The share of As replaced by Sb at which the volume per atom of GaAs (zinc blende) reaches 28.44 Å³, within 0.30 Å³, was sought by calculations at the PET-OMat-S level with UPET. For this search, computations are limited to the settings 0, 25, 50, 75 and 100 %.

The search was started at 100 %. The result was 30.02 Å³.

A value above the target was obtained in the first run, which used a setting at one end of the range. The search is therefore continued on the one remaining side, with 50 %. The result is 26.87 Å³.

According to a straight line through the last two runs, the target lies at about 75 %. The closest setting available, 75 %, gave 28.41 Å³.

The tolerance is met, and the search is concluded with three runs in total.

In the table below, each run described above is given in the order of execution.

| share replaced (%) | volume per atom (Å³) |
|---|---|
| 100 | 30.02 |
| 50 | 26.87 |
| 75 | 28.41 |